Which of these 10 crystals of four elements has a formation energy of −1.7532 eV/atom, within 0.0700 eV/atom? We calculate the formation energy with PBE in SIESTA, one candidate at a time. Before starting, it helps to look at what is already known. The mean nearest-neighbour distance of each candidate has been calculated before and is given below.

```
candidate    structure  mean nearest-neighbour distance (Å)
Li4MgRh2Pb         R3m                                 2.70
Zn4SiGeO8         P3m1                                 1.84
BaNi2GePb         I4mm                                 2.65
MgZn2CdO4       I4/mmm                                 2.16
FeNi5PdRe       P4/mmm                                 2.54
CuAuSnBi          P3m1                                 2.74
Al4Ga2SbAs5       P3m1                                 2.52
HfCoNiSi2         F222                                 2.38
Ni4CuAgSn2          Pm                                 2.61
NbNiWSi6          I4mm                                 2.48
```

Earlier results for crystals of four elements suggest a trend: a larger mean nearest-neighbour distance usually comes with a higher formation energy. The choice of candidates follows this trend.

1. We begin with MgZn2CdO4, which gives −1.6317 eV/atom.
2. Too high. We therefore choose Zn4SiGeO8, with a smaller mean nearest-neighbour distance of 1.84 Å, and obtain −1.7851 eV/atom.

That is within the tolerance, so this crystal is the one we wanted.